Among 12 films that contain gallium, find one with an ionisation energy of 3.68 eV (tolerance 0.06 eV). Calculations: PBEsol in GPAW 26.7.0, one candidate per run. The band gap of every candidate is already known from previous calculations:

```
candidate	crystal structure	film	band gap (eV)
Mg4GaBi(11-20)	R-3m	4.7 Å	0.2
AlGa2Sb3(110)	C222_1	11.6 Å	0.5
LiGaS2(100)	Pmn2_1	13.3 Å	2.2
AlGa3Sb4(11-20)	P3m1	10.8 Å	0.9
Ga3SbAs2(010)	Imm2	12.3 Å	0.5
GaInS2(100)	Pmn2_1	5.7 Å	0.7
GaAgTeSe(11-20)	P3m1	7.7 Å	1.0
Al3Ga2Sb5(11-20)	R3m	8.7 Å	0.6
Ga2GeS(110)	I-42d	7.9 Å	0.9
GaInN2(11-20)	P3m1	6.7 Å	1.0
AlGaSbP(11-20)	R3m	8.2 Å	0.9
GaInS3(010)	Cc	13.3 Å	1.5
```

Among films that contain gallium, those with a larger band gap have mostly had a higher ionisation energy in earlier results. That guides which candidate to try.

GaInS2(100) goes first and gives an ionisation energy of 5.72 eV.

Above the target. A smaller band gap is tried with Mg4GaBi(11-20) (0.2 eV), which gives 3.71 eV.

It matches 3.68 eV, which ends the search after two runs.